# Finding the share of Br replaced by Cl that gives Mg2AsBr (R-3m) the wanted lattice parameter a

The question is at which share of Br replaced by Cl the lattice parameter a of Mg2AsBr (R-3m) reaches 4.0051 Å, within 0.0030 Å. We answer it with SevenNet-0 calculations in SevenNet. The set of possible runs is limited to 0, 25, 50, 75 and 100 %.

The first run, at 0 %, gives 4.0209 Å.

So the opening run was at the edge of the range, and it gave too high a value. There is no room to go further out, which means every remaining candidate is on one side. We take 25 % next and get 4.0036 Å.

That meets the target of 4.0051 Å within the tolerance. The search took two runs in total.

If we interpolate between the runs, exactly 4.0051 Å would come at about 22.8 %.